I want the biaxial strain in the (0001) plane at which the minimum direct gap of GaBSbAs (R3m) reaches 1.29 eV, within 0.02 eV. I calculate it with HSE06@PBE in GPAW. Before computing the values, I relaxed the structures with PBEsol. Only 0, +0.8, +1.6 and +2.4 % can be computed, so I stay with those.

I start at 0 %. It gives 1.52 eV. Since the first run sat at an extreme setting and gave too high a value, only one direction is left to search. The next run used +0.8 %. It gave 1.41 eV.

From a straight line through the last two runs: about +1.67 %. Next run at +1.6 %, the closest I can use. Result: 1.30 eV. That meets the target of 1.29 eV, and I end the search.